Among 9 crystals that contain sodium, the one with a transverse speed of sound of 2.16 km/s, within 0.05 km/s, was sought by calculating one candidate after another with MACE-MPA-0 in MACE. Known from earlier work, the volume per atom of each candidate appears in the table below.

| candidate | structure | volume per atom (Å³) |
|---|---|---|
| NaLiY2Se4 | C2/m | 24.847 |
| Na2SnBiAsS6 | P3 | 24.653 |
| Na5Au3O4 | I4/mmm | 16.581 |
| NaLaRu2O6 | Amm2 | 12.058 |
| NaLiIr2O4 | P2/m | 10.891 |
| NaZnP | P4/nmm | 19.269 |
| NaBiTe2 | Fdd2 | 34.328 |
| NaSr6LiIr2O12 | R32 | 14.317 |
| NaAuO | Cmme | 19.340 |

Since earlier results for crystals that contain sodium mostly pair a larger volume per atom with a lower transverse speed of sound, candidates were chosen with this in mind.

Starting with NaBiTe2, the calculation yields 1.40 km/s.

Being too low, the result leads to Na2SnBiAsS6, a candidate with a smaller volume per atom of 24.653 Å³. Its calculation gives 1.58 km/s.

As the result falls short of the target, NaAuO, with a smaller volume per atom of 19.340 Å³, is calculated next and gives 0.89 km/s.

That NaAuO moves the result away from the target shows that the volume per atom is not the only factor at work, and the search carries on. Since the result lies below the target, the next candidate has a smaller volume per atom. It is NaLiIr2O4, at 10.891 Å³, and it gives 2.15 km/s.

This is the crystal the search was looking for, so no further candidates were examined.